## Screening crystals of three elements by density

Which of 14 crystals of three elements has a density of 5.796 g/cm³, within 0.200 g/cm³? The density is calculated with rev-vdW-DF2 in VASP, one candidate at a time.

Known mean atomic mass of the candidates:

```
candidate  structure  mean atomic mass (u)
W4Se7S            Cm                   110
Ge4S3O            Pm                    50
CuC2N3          Cmcm                    22
NbV3C4         Pm-3m                    37
In4IN           P3m1                   100
GeSnO3          C2/m                    48
SnPb5O8          P-1                    92
GeSnO2          Pma2                    56
Ge2SeS        P4/mmm                    64
Hg2ICl          I4mm                   141
ZrHf4Se10       C2/m                   106
GeSnSe4         P2/m                    85
Zn2Sb2O5       P-3m1                    50
PtSeS         P6_3mc                   102
```

Earlier results for crystals of three elements show that those with a higher mean atomic mass mostly have a higher density. This guides the choice of candidate.

Starting with CuC2N3 gives 2.673 g/cm³. Since the value is too low, GeSnSe4 is tried next for its higher mean atomic mass of 85 u. It gives 5.741 g/cm³. This crystal meets the target of 5.796 g/cm³, and the search ends after two runs.